# Strain along [0001] under uniaxial stress and the uniaxial stress of Y2Te2O (P-6m2)

Search log for Y2Te2O (P-6m2): which strain along [0001] under uniaxial stress gives a uniaxial stress of 1.434 GPa, with a tolerance of 0.300 GPa? Each point is an AM05 calculation in VASP 6.6.1. Runs can be done at -2, -1, +1 and +2 % only.

At -2 %, the first calculation returns -3.611 GPa.

With the value too low and the fact that more stretching needs more tensile stress, +1 % is the next setting to run. It yields 1.615 GPa. This meets the tolerance. Search finished.